### A search among crystals that contain selenium for a target band gap

The question considered here is which of 12 crystals that contain selenium reaches a band gap of 0.4 eV to within 0.1 eV. Calculations in GPAW with MS2 address it, candidate by candidate.

The following table lists the formation energy of the candidates, taken from earlier calculations.

| candidate | formation energy (eV/atom) |
|---|---|
| Al4SeCN2 (I-42m) | -0.788 |
| Cd2TeSe (P3m1) | -0.472 |
| Zn4TeSeS2 (Cm) | -0.623 |
| ZnCdSeS (R3m) | -0.659 |
| Al4SeC2S (I-4) | -0.596 |
| Cd2TeSe (P-4m2) | -0.477 |
| Cd2HgSeS2 (P3m1) | -0.484 |
| Mg4TeSeS2 (Cm) | -1.337 |
| Pb3TeSeS (P3m1) | -0.457 |
| MgCdSeS (R3m) | -1.026 |
| BeCdSeS (R3m) | -0.750 |
| GeSe (rock salt) | -0.183 |

The choice of candidates draws on earlier results for crystals that contain selenium, which indicate that a higher formation energy mostly goes together with a smaller band gap.

1. The search begins with Al4SeCN2, for which the calculation gives 0.7 eV.
2. To lower the result, a candidate with a higher formation energy is selected, namely ZnCdSeS (-0.659 eV/atom). It yields 1.5 eV.
3. The result for ZnCdSeS moved away from the target, contrary to the rule of thumb, which shows that the formation energy is not the only factor. Since the result exceeds the target, the next candidate is chosen with a higher formation energy. This is GeSe, with a formation energy of -0.183 eV/atom, and its calculation yields 0.0 eV.
4. The result is below the target, which points to a crystal with a lower formation energy. For Cd2TeSe (P3m1), with a formation energy of -0.472 eV/atom, the value obtained is 0.6 eV.
5. Linear estimation from the two latest results indicates a formation energy of about -0.376 eV/atom. Of those remaining, Pb3TeSeS (-0.457 eV/atom) is the nearest, and it gives 0.4 eV.

This crystal is therefore the one that was sought, and the search ends after five runs.